**Finding the strain along [001] under uniaxial stress that gives Co3S4 (Fd-3m) a target uniaxial stress**

At which strain along [001] under uniaxial stress does the uniaxial stress of Co3S4 (Fd-3m) come to −1.1 GPa, within 0.2 GPa? We answer this with PBEsol calculations in VASP 6.6.1. Runs are available at -1.5, -0.75, +0.75 and +1.5 % and at no other setting.

The search begins at −1.5 %, which gives −2.1 GPa.

The value so far is too low. Since more stretching needs more tensile stress, the search moves to −0.75 %, which gives −1.0 GPa. The result lies within the tolerance, which ends the search after two runs.